This search looked for a crystal among 8 crystals of three elements whose minimum direct gap was 1.352 eV to within 0.080 eV. Each candidate was calculated separately with LDA in VASP.

Values of mean atomic mass, available in advance for all candidates, are listed here.

| candidate | structure | mean atomic mass (u) |
|---|---|---|
| CaClF | half-Heusler | 31.51 |
| CdZnS2 | P-4m2 | 60.48 |
| TaSbO5 | Pm | 54.67 |
| BeSnAs2 | I-42d | 69.39 |
| WSeS | P6_3mc | 98.29 |
| Zr3SiO8 | Pmm2 | 35.81 |
| YAlN2 | I4_1/amd | 35.98 |
| ZrSnO3 | cubic perovskite | 51.59 |

Among crystals of three elements, a higher mean atomic mass had mostly gone with a smaller minimum direct gap in earlier results, and the choice was guided by this. The search began with BeSnAs2, whose minimum direct gap came out as 0.766 eV. The result was below the target, so the next candidate had a lower mean atomic mass. This was CdZnS2 (60.48 u), which gave 1.361 eV. With a result within the tolerance around the target of 1.352 eV, this crystal was taken as the match after two runs.